## Minimum direct gap of SiGe (Pmma) as a function of shear strain between [010] and [100]

Calculations with G0W0@PBE in VASP 6.6.1 are used to locate the shear strain between [010] and [100] at which the minimum direct gap of SiGe (Pmma) equals 0.92 eV to within 0.01 eV. The structures had been relaxed with PBE before these calculations. Runs are available only at 0, +1.8, +3.6 and +5.4 %.

Run 1 at 0 %: 1.05 eV.

The first result, obtained at the outermost setting, exceeds the target. All remaining settings therefore lie in one direction, and the next run, with +3.6 %, gives 0.95 eV.

The last two results, joined by a straight line, point to about +4.7 %. We run the nearest available setting, +5.4 %, and obtain 0.88 eV.

The available settings do not reach 0.92 eV within the tolerance. It lies between the results for +3.6 % and +5.4 %, which are neighbours. +3.6 % is nearest, with 0.95 eV. By linear interpolation, the target corresponds to about +4.4 %.

For reference, the runs are listed below in the order performed.

| strain (%) | minimum direct gap (eV) |
|---|---|
| 0 | 1.05 |
| 3.6 | 0.95 |
| 5.4 | 0.88 |